### Tuning the lattice parameter a of PbSe (rock salt) by share of Se replaced by Te

At which share of Se replaced by Te does the lattice parameter a of PbSe (rock salt) reach 6.4201 Å, within 0.0200 Å? This was determined by PBE calculations in VASP 6.6.1. The setting may take the values 0, 25, 50, 75 and 100 % and no others.

At 25 %, the initial calculation yields 6.3185 Å. The result lies too low, and one run alone does not indicate the direction of change. A second calculation at 75 % yields 6.4929 Å. The last two runs, joined by a straight line, point to approximately 54 %. At 50 %, the closest available setting, the value is 6.4097 Å. The result is within the tolerance, so no further runs are needed. The search required three runs in total.